Using LDA in CP2K, we look for the biaxial strain in the (10-10) plane that brings the volume per atom of FeNiTe2 (P-3m1) to 16.29 Å³, within 0.04 Å³. Here the calculation accepts only a few settings, namely -4.5, -3, -1.5 and 0 %.

Our first setting is 0 %. It gives 17.10 Å³.
The last value is too high, and stretching a crystal usually gives it more volume. So we step to -3 %, where the calculation returns 16.54 Å³.
The last two runs, joined by a straight line, put the target at about -4.3 %. We take -4.5 % as the nearest setting and find 16.28 Å³.
That value lies close enough to the target, 16.29 Å³, and we stop after three runs.

We now collect the runs above in one table, keeping the order in which they ran.

\begin{tabular}{lr}
\hline
strain (\%) & volume per atom (Å³) \\
\hline
0 & 17.10 \\
-3 & 16.54 \\
-4.5 & 16.28 \\
\hline
\end{tabular}